We search 9 crystals that contain potassium for a volume per atom of 19.6 Å³, within 0.6 Å³, using SevenNet-l3i5 calculations in SevenNet, one candidate after another. Each candidate's mean atomic mass is given below. It does not need to be calculated:

| candidate | mean atomic mass (u) |
|---|---|
| KCdCl3 (cubic perovskite) | 51.57 |
| KNb4O5F (P4/mmm) | 46.34 |
| KHf2AlS5O (Amm2) | 59.94 |
| KNaLa2Sn4O12 (Pmm2) | 50.34 |
| KLaSn2O6 (Amm2) | 51.14 |
| KScSiO4 (P6_3) | 25.16 |
| RbK3Ta4O12 (C2) | 55.93 |
| K2TaNbO6 (Amm2) | 44.80 |
| CsKSn2Br6 (P4/mmm) | 88.89 |

For crystals that contain potassium, the mean atomic mass and the volume per atom mostly rise together in earlier results, with a higher mean atomic mass going with a larger volume per atom. The choice below follows this. As a first candidate, KNaLa2Sn4O12 gives 13.6 Å³. That is too low, so the next candidate should have a higher mean atomic mass: KHf2AlS5O, with 59.94 u. It gives 22.9 Å³. A straight line through the last two results puts the target at a mean atomic mass of about 56.53 u. Among the candidates left, RbK3Ta4O12 comes nearest (55.93 u), and it gives 16.6 Å³. Here the search comes to an end without finding a suitable crystal. Based on the results and on the rule used to choose candidates, a mean atomic mass between 55.93 u and 59.94 u would be needed, but none of the untried candidates has one. For reference, the closest result was for RbK3Ta4O12, at 16.6 Å³.